Among 13 crystals that contain phosphorus, one with a band gap of 0.751 eV (tolerance 0.050 eV) is wanted. Candidates are calculated singly with HSEsol in VASP. The geometries used here were relaxed with LDA in a separate step.

For all candidates, the mean atomic mass is known in advance:

```json
[
  {"candidate": "GaInAsP (P3m1)", "mean atomic mass (u)": 73},
  {"candidate": "Ga3SbAsP (Imm2)", "mean atomic mass (u)": 73},
  {"candidate": "Li4Zn4As3P (P-43m)", "mean atomic mass (u)": 45},
  {"candidate": "BP (wurtzite)", "mean atomic mass (u)": 21},
  {"candidate": "GaPO4 (P3_121)", "mean atomic mass (u)": 27},
  {"candidate": "In2AsP (P3m1)", "mean atomic mass (u)": 84},
  {"candidate": "In4PN3 (P-43m)", "mean atomic mass (u)": 67},
  {"candidate": "In4Sb3P (P-43m)", "mean atomic mass (u)": 107},
  {"candidate": "LiZnP (half-Heusler)", "mean atomic mass (u)": 34},
  {"candidate": "Li2Zn2AsP (P-4m2)", "mean atomic mass (u)": 42},
  {"candidate": "Li4Zn4AsP3 (P-43m)", "mean atomic mass (u)": 38},
  {"candidate": "Ga2AsP (P3m1)", "mean atomic mass (u)": 61},
  {"candidate": "In4As3P (P-43m)", "mean atomic mass (u)": 89}
]
```

Earlier results for crystals that contain phosphorus show that those with a higher mean atomic mass mostly have a smaller band gap. This guides the choice of the next candidate. The first candidate is In4Sb3P, with a band gap of 0.541 eV. The value falls short. In4As3P, with a lower mean atomic mass of 89 u, is tried next and gives 0.786 eV. This crystal meets the target of 0.751 eV within tolerance, so the search stops.